In this part we want to find the share of Se replaced by S at which the formation energy of Mg5TeSe4 (I4/m) reaches -1.162 eV/atom, within 0.007 eV/atom. To answer this we ran calculations with PET-OMAD-S in UPET. Our choice was restricted to the settings we could actually run, which were 0, 25, 50, 75 and 100 %.

The first run, at 25 %, gives -1.193 eV/atom. That falls short of the target. To find out which direction helps, we made a second run at 75 % and got -1.265 eV/atom. The linear estimate from the last two runs is about 3 %. We used 0 %, the nearest available setting, which gives -1.160 eV/atom. This meets the target of -1.162 eV/atom within the tolerance, which ends the search.